Calculations with PBEsol, run in SIESTA, are used to find the pressure that gives ScAg4 (I4/m) a volume per atom of 16.802 Å³ within 0.050 Å³. Only the settings 0, 2, 4, 6 and 8 GPa are available for runs.

Starting at 0 GPa, the result is 17.090 Å³.

The value obtained is too high. Physically, pressure lowers the volume per atom. The search accordingly proceeds to 2 GPa, with a result of 16.814 Å³. The result lies within the tolerance of the target value, so the search is complete after two runs.